For AlGaO3 (Cm), the biaxial strain in the (001) plane is sought at which the effective hole mass amounts to 2.836 mₑ, with a tolerance of 0.070 mₑ. Calculations with PBE in VASP serve to find it. The settings open to calculation are restricted to -3, -2, -1 and 0 %.

The search is begun at 0 %, where 3.711 mₑ is obtained. The first run was made at the outermost setting available, and the value it gave lies above the target. Only settings on one side therefore remain, and the next run is made at -1 %, which gives 3.229 mₑ.

A straight line drawn through the last two points meets the target at about -1.8 %. The next run is carried out at the nearest available setting, -2 %, with the result 3.056 mₑ. A linear estimate from the last two runs places the target at about -3.3 %. The run is therefore made at -3 %, the nearest available setting, and yields 2.708 mₑ. Neither -3 % nor -2 % gives a result within the tolerance, even though these two neighbouring settings bracket the target of 2.836 mₑ. The closer of the two is -3 %, with 2.708 mₑ. By linear interpolation, the target would be met at about -2.6 %.